Identifying a crystal with a required minimum optical phonon frequency among crystals of space group Cm

We sought, among 12 crystals of space group Cm, a crystal with a minimum optical phonon frequency of 44.0 cm⁻¹, within 1.0 cm⁻¹. The minimum optical phonon frequency was calculated for one candidate at a time with Stillinger-Weber in LAMMPS. Known values of mean atomic mass for the candidates are collected in the table below.

| candidate | mean atomic mass (u) |
|---|---|
| Hg4TeSe3 | 145.9 |
| Cd7Te5SeS | 109.7 |
| Cd4HgSe5 | 104.5 |
| Zn2Cd3Se3S2 | 76.9 |
| Cd5HgSeS5 | 83.5 |
| Hg3SeS2 | 124.1 |
| Zn4TeSe3 | 78.3 |
| Zn2Cd3HgTe6 | 119.5 |
| ZnHg2SeS2 | 101.6 |
| Hg10TeSe8S | 139.9 |
| Hg5Te4Se | 159.2 |
| ZnCd3HgS5 | 76.3 |

The choice of the next candidate draws on earlier results for crystals of space group Cm, in which a higher mean atomic mass was mostly accompanied by a lower minimum optical phonon frequency.

The first candidate is ZnCd3HgS5, for which the minimum optical phonon frequency comes out at 65.0 cm⁻¹. Being above the target, this result points to a higher mean atomic mass. Zn2Cd3HgTe6, with 119.5 u, was therefore calculated next and gives 44.7 cm⁻¹. Its value matches the target of 44.0 cm⁻¹ within the tolerance, so this is the crystal being looked for.